### Progress report: searching crystals of space group Cmmm for a given density of states near the Fermi level

The task is to find, among 13 crystals of space group Cmmm, a crystal whose density of states near the Fermi level is 0.34 states/eV per atom to within 0.02 states/eV per atom. Each candidate is calculated separately using the unnamed code with r2SCAN. The crystal structures used here had already been relaxed with PBEsol before I ran these calculations.

The mean atomic mass of each candidate is already known and is listed below.

| candidate | mean atomic mass (u) |
|---|---|
| MnCuF4 | 32 |
| TaNb3Ru4 | 108 |
| NbSbSe4 | 88 |
| NbSbTe4 | 121 |
| FeNi2Pt | 92 |
| RhIrO4 | 60 |
| VNF | 28 |
| ZrInCdNi2 | 87 |
| NbNF | 42 |
| TaVO4 | 49 |
| TaNF | 71 |
| VMnO4 | 28 |
| TiMo | 72 |

Earlier results for crystals of space group Cmmm show that those with a higher mean atomic mass mostly have a higher density of states near the Fermi level, and I used this to guide my choice.

The first candidate is TaNb3Ru4, with a density of states near the Fermi level of 0.76 states/eV per atom.

The value is above the target. I therefore chose RhIrO4, with its lower mean atomic mass of 60 u, and got 0.50 states/eV per atom.

Above target, so the next candidate is TaVO4, with a lower mean atomic mass of 49 u. It gives 0.34 states/eV per atom.

This is the crystal I was looking for, so the search ends after three runs.